### Finding the share of Lu replaced by La that gives CsLuS2 (R-3m) a target mean nearest-neighbour distance

Using UPET 0.3.1 with PET-OMat-S, we search for the share of Lu replaced by La at which CsLuS2 (R-3m) has a mean nearest-neighbour distance of 2.912 Å, to within 0.005 Å. Runs can be done at 0, 33.3, 66.7 and 100 %, but not at any setting in between or beyond.

At 100 %, the first result is 3.088 Å. The first run used the setting at one end of the range, and its value came out too high. That leaves only settings on one side, so the next run uses 66.7 %. It gives 2.967 Å. The direction was right, but the step fell short. Continuing to 33.3 % gives 2.928 Å. The change helped, just not enough, so we push on to 0 %. The result there is 2.915 Å. That meets the target of 2.912 Å. The search is complete after four runs.